A survey of crystals of two elements for a chosen formation energy

The question here is which of 11 crystals of two elements has a formation energy of -3.06 eV/atom, within 0.10 eV/atom, with the formation energy calculated for one candidate at a time at the LDA level in the unnamed code.

The mean atomic mass of every candidate is already known and is listed in the following table.

| candidate | mean atomic mass (u) |
|---|---|
| CoGe (C2/m) | 66 |
| CsCl (rock salt) | 84 |
| PbTe (zinc blende) | 167 |
| LiF (zinc blende) | 13 |
| PbSe (zinc blende) | 143 |
| Sr2Sb (I4/mmm) | 99 |
| PbS (zinc blende) | 120 |
| Ti3Al (P6_3/mmc) | 43 |
| SbO2 (C2/c) | 51 |
| HfO2 (cotunnite) | 70 |
| HfSi2 (Cmcm) | 78 |

Earlier results for crystals of two elements point to a common trend: where the mean atomic mass is higher, the formation energy is mostly higher as well. This relation guided the choice of candidates.

The first candidate is PbTe, whose formation energy comes out as -0.04 eV/atom.

As the result exceeds the target, the search turns to a crystal with a lower mean atomic mass, namely CoGe (66 u), and obtains -0.33 eV/atom.

Because the last value is too high, Ti3Al is chosen next for its lower mean atomic mass of 43 u, yielding -0.29 eV/atom.

With Ti3Al the search moves away from the target, which indicates that the mean atomic mass alone does not decide the outcome. As the result exceeds the target, the search turns to a crystal with a lower mean atomic mass, namely LiF (13 u), and obtains -3.12 eV/atom.

The crystal thus satisfies the requirement, and the search concluded after four runs.